Using PBEsol in VASP 6.6.1, we calculate the substitution energy of 11 bismuth-doped crystals one at a time until one reaches 2.6 eV, within 0.2 eV. We begin from the distances to the site's neighbours obtained in earlier calculations, shown for each candidate in the table that follows.

\begin{tabular}{lrrr}
\hline
candidate & crystal structure & defect & mean distance to neighbours (Å) \\
\hline
Si2GeSn & P-4m2 & Bi-doped, +2\% biaxial strain in the (001) plane, cell of 32 atoms & 2.69 \\
InN & wurtzite & Bi-doped, cell of 36 atoms & 2.30 \\
ZrTiH4 & C2/m & Bi-doped, cell of 24 atoms & 2.58 \\
Pb4Se3S & R-3m & Bi-doped, cell of 32 atoms & 3.11 \\
Si3Sn2C & P3m1 & Bi-doped, cell of 24 atoms & 2.87 \\
CdCu2SiSe4 & I-4 & Bi-doped, cell of 32 atoms & 2.82 \\
Cd2HgTe2Se & P3m1 & Bi-doped, cell of 24 atoms & 2.83 \\
SnPbTe2 & P4/mmm & Bi-doped, cell of 32 atoms & 3.16 \\
AuSb2 & Pa-3 & Bi-doped, cell of 24 atoms & 2.88 \\
Si3Ge3N8 & P-6 & Bi-doped, cell of 28 atoms & 2.14 \\
CaLiSb & P4/nmm & Bi-doped, +1\% biaxial strain in the (001) plane, cell of 24 atoms & 3.09 \\
\hline
\end{tabular}

Within bismuth-doped crystals, those with a larger distance to the site's neighbours have in earlier results mostly shown a lower substitution energy, so the distance to the site's neighbours serves as a guide when choosing among the candidates.

The search starts with Bi-doped ZrTiH4, for which the result is 4.4 eV.

The result is too high, so we pick Bi-doped AuSb2, which has a larger distance to the site's neighbours of 2.88 Å. Its calculation gives 0.1 eV.

A straight line through the last two results puts the target at a distance to the site's neighbours of about 2.71 Å. Of the candidates left, Bi-doped Si2GeSn comes nearest with 2.69 Å, and it gives 1.0 eV.

After three runs, the search stops without finding the crystal it was meant to find. The rule behind the search and the values obtained so far place the wanted distance to the site's neighbours between 2.58 Å and 2.69 Å, but no remaining candidate has a distance to the site's neighbours in that range. Of the crystals computed, Bi-doped Si2GeSn came closest, with 1.0 eV.